The biaxial strain in the (001) plane at which LaMnO3 (Pnma) reaches a given density

At what biaxial strain in the (001) plane does the density of LaMnO3 (Pnma) come to 6.25 g/cm³, within 0.01 g/cm³? This is answered by calculations with SevenNet-l3i5, carried out in SevenNet. The data set contains runs for -1.6, -0.8, 0, +0.8 and +1.6 %, and for no other settings.

The search starts at 0 %, where the result is 6.30 g/cm³. We know that stretching a crystal usually lowers its density. With the value so far too high, the next run is placed at +0.8 %. It gives 6.25 g/cm³. The run at +0.8 % gives 6.25 g/cm³, which meets the target of 6.25 g/cm³. In all, two runs were made.